The question is at which biaxial strain in its plane the ionisation energy of SnS2 (single layer) reaches 7.06 eV. A tolerance of 0.01 eV is allowed. Calculations with LDA in CP2K 2026.2 answer it. We can run the calculation at 0, +1, +2 and +3 %, and at no other setting.

First run: at 0 %, the value is 6.91 eV. An extreme setting was tried first. The value there is too low. Only one direction is left open. Setting +1 % is run next. It yields 6.99 eV.

From the last two runs, a straight line gives about +1.9 %. We take +2 %, the nearest setting. It returns 7.06 eV. This is close enough. The search is complete after three runs.